### Matching a wanted estimated Vickers hardness within crystals of space group Cm

The aim is to find, among 10 crystals of space group Cm, a crystal with an estimated Vickers hardness of 4.13 GPa, accepted within 0.20 GPa. Each candidate is calculated separately with PBEsol, using VASP.

The following table gives the formation energy of the candidates, as obtained in earlier calculations.

\begin{tabular}{lr}
\hline
candidate & formation energy (eV/atom) \\
\hline
GaIn3N4 & -0.14 \\
Al3Ga2AsP4 & -0.47 \\
GaAl3N4 & -1.29 \\
Al2GaIn2P5 & -0.38 \\
AlGaInSb3 & -0.09 \\
Al2GaSb2P & -0.22 \\
AlGa2SbP2 & -0.31 \\
Ga4InP5 & -0.35 \\
Ga3InSbAs3 & -0.20 \\
GaIn2As2P & -0.23 \\
\hline
\end{tabular}

For crystals of space group Cm, earlier results indicate that the estimated Vickers hardness is mostly lower where the formation energy is higher. The search uses this to decide which candidate to try. The first calculation is for Ga4InP5. Its estimated Vickers hardness comes out as 7.21 GPa. Because the value is too high, the search turns to AlGaInSb3, which has a higher formation energy (-0.09 eV/atom). The calculation gives 4.00 GPa. The search is complete after two runs, because this crystal matches the target within the tolerance.